**Locating the pressure at which AlNiCu2 (F-43m) attains a target maximum zone-centre phonon frequency without LO shift**

The aim is to find the pressure at which the maximum zone-centre phonon frequency without LO shift of AlNiCu2 (F-43m) reaches 307 cm⁻¹, within 1 cm⁻¹. This is determined by a series of rVV10 calculations in the unnamed code. Calculations are available only at the following settings: 0, 1.5, 3 and 6 GPa.

The initial setting is 0 GPa. This gives 296 cm⁻¹.

The first run lay at the limit of the available settings, and its value is too low. Of the settings left, 3 GPa is taken next. The result is 307 cm⁻¹.

With this result inside the tolerance, the search is complete after two runs.